The aim is to find, among 11 crystals that contain gallium, one whose maximum zone-centre phonon frequency without LO shift is 665.9 cm⁻¹ within 30.0 cm⁻¹. Candidates are done one at a time, with PBEsol in VASP 6.6.1.

The mean atomic mass of each candidate is already known:

```
candidate	structure	mean atomic mass (u)
Al2GaBN4	Pmm2	23.82
LaGa3Rh	I4mm	90.20
GaPO4	I-4	27.45
Y2GaInN4	P2/m	52.30
GaIn2As3	P-3m1	87.35
GaCu2BS4	I-42m	41.98
Ga2PdPt	P4/mmm	110.24
Ga2SbN	P3m1	68.80
YGa2InN4	P2/m	49.90
GaAl3N4	R-3m	25.84
Ga4SeS3	Pm	56.76
```

In crystals that contain gallium, mean atomic mass and maximum zone-centre phonon frequency without LO shift mostly move in opposite directions, according to earlier results. So a higher mean atomic mass points to a lower maximum zone-centre phonon frequency without LO shift. This guides the choice. Ga2PdPt goes first and gives 199.6 cm⁻¹. Since this falls short of the target, the search moves to a lower mean atomic mass. Ga2SbN has 68.80 u and gives 495.1 cm⁻¹. A straight line through the last two results reaches the target at a mean atomic mass near 44.85 u. The closest candidate still left is GaCu2BS4 (41.98 u), which gives 648.1 cm⁻¹. This crystal matches the target. The search ends after three runs.